At which pressure does the lattice parameter a of BaVZnO4 (I4mm) come to 3.741 Å, within 0.005 Å? This is determined below with LDA in VASP 6.6.1. The settings considered here are restricted to 0, 2.5, 5 and 10 GPa.

At 0 GPa, a value of 3.783 Å is obtained. It is known that pressure usually shortens the lattice parameters. With the current value too high, the calculation was therefore repeated at 2.5 GPa, which yielded 3.755 Å. The last step went in the right direction but not far enough, so 10 GPa is tried next. It gives 3.697 Å. A linear estimate from the last two runs places the target near 4.3 GPa. The closest setting available is 5 GPa, and it yields 3.732 Å. The search therefore ends without a suitable setting. Although 3.741 Å is bracketed by the results for 2.5 GPa and 5 GPa, neither is close enough. 5 GPa comes nearest, giving 3.732 Å. By linear interpolation, the target would be reached at about 4.0 GPa.